## Search over strain along [001] under uniaxial stress for a target density in ZrHf3Ta2N6 (C2)

We search for the strain along [001] under uniaxial stress at which the density of ZrHf3Ta2N6 (C2) reaches 13.090 g/cm³ within 0.010 g/cm³, computing each run with PBE in VASP 6.6.1. Runs are possible only at -1.2, 0, +1.2 and +2.4 %, and the search therefore stays within this set.

We start at 0 % and obtain 13.022 g/cm³. The current value is too low. Since stretching a crystal usually lowers its density, the search moves to -1.2 %, which gives 13.090 g/cm³. With this result inside the tolerance around the target of 13.090 g/cm³, the search concludes after two runs.